This search seeks the thickness of a film with (001) faces for which Mg2ZnO3 (Immm) has an ionisation energy of 4.387 eV, with a tolerance of 0.002 eV. Each run is a PBE calculation performed in VASP. Within this study, a crystal can be evaluated at 4.5, 9.1, 13.6 and 18.2 Å only.

The search begins at 13.6 Å, where the result is 4.381 eV.

This is below the target, and a single run does not show in which direction to move. A second run is therefore made at 18.2 Å, giving 4.387 eV. This is within the tolerance around the target, and no further runs are needed. The search required two runs in total.